**Searching among crystals of space group Pmm2 for a given formation energy**

The task is to find, among 13 crystals of space group Pmm2, a crystal whose formation energy is −0.6282 eV/atom, with a tolerance of 0.1000 eV/atom. Each candidate is calculated in turn using LAK in VASP.

Each candidate's mean nearest-neighbour distance, known from earlier work of this kind, is given in the table that follows.

| candidate | mean nearest-neighbour distance (Å) |
|---|---|
| KScHf2O6 | 2.07 |
| ScTaPb2O6 | 2.06 |
| Sr2TiSnO6 | 2.13 |
| BaHf2PbO6 | 2.19 |
| MgZn3Te4 | 2.71 |
| BaSn2PbO6 | 2.20 |
| CdHgTeSe | 2.77 |
| MgZn3S4 | 2.37 |
| MgZn3Se4 | 2.50 |
| TaWC2 | 2.23 |
| TaVN2 | 2.16 |
| CdPbSeS | 2.71 |
| Si4Ge3Sn | 2.46 |

For crystals of space group Pmm2, previous results indicate that the formation energy is mostly higher where the mean nearest-neighbour distance is larger. The search makes use of this when choosing the next crystal. For the first candidate, MgZn3Se4, the formation energy comes out at −1.0334 eV/atom. Since the value falls short of the target, the next candidate should have a larger mean nearest-neighbour distance. This is MgZn3Te4, at 2.71 Å, which yields −0.6929 eV/atom. That matches the target, −0.6282 eV/atom, and the search ends here.